Which of the crystals that contain tin has the wanted maximum zone-centre phonon frequency without LO shift?

Out of 10 crystals that contain tin, which one has a maximum zone-centre phonon frequency without LO shift of 300 cm⁻¹ (within 20 cm⁻¹)? To find out, we calculated the maximum zone-centre phonon frequency without LO shift for the candidates one after the other, using PBEsol in VASP.

For each candidate, the volume per atom is known from previous calculations:

| candidate | structure | volume per atom (Å³) |
|---|---|---|
| BaHf2SnO6 | Pmm2 | 14.137 |
| ZrSnC2 | P-4m2 | 16.175 |
| Zn2Sn2SeS3 | P3m1 | 25.884 |
| SnPb2S3 | I4/mmm | 25.006 |
| GeSn2N4 | R3m | 12.146 |
| Li2AuSn | F-43m | 16.669 |
| NbSnC2 | P-4m2 | 15.130 |
| Ba2SnPbO6 | I4/m | 14.841 |
| SnO2 | P3_121 | 16.450 |
| ZnSnSb2 | I-42d | 31.079 |

To pick candidates, we used a trend from earlier results for crystals that contain tin. There, a larger volume per atom mostly comes with a lower maximum zone-centre phonon frequency without LO shift.

For NbSnC2, our first candidate, we get a maximum zone-centre phonon frequency without LO shift of 620 cm⁻¹. The result is too high. SnPb2S3, with a volume per atom of 25.006 Å³, is a candidate with a larger volume per atom, and it gives 200 cm⁻¹. Since this is too low, the next candidate should have a smaller volume per atom. We chose Li2AuSn (16.669 Å³) and got 345 cm⁻¹. We made three runs in total and did not find the crystal we were after. From what we have seen so far, and following the rule that guided the search, its volume per atom should be somewhere between 16.669 Å³ and 25.006 Å³. Unfortunately, no candidate we have not tried yet lies between those two values. The best we managed was 345 cm⁻¹, for Li2AuSn.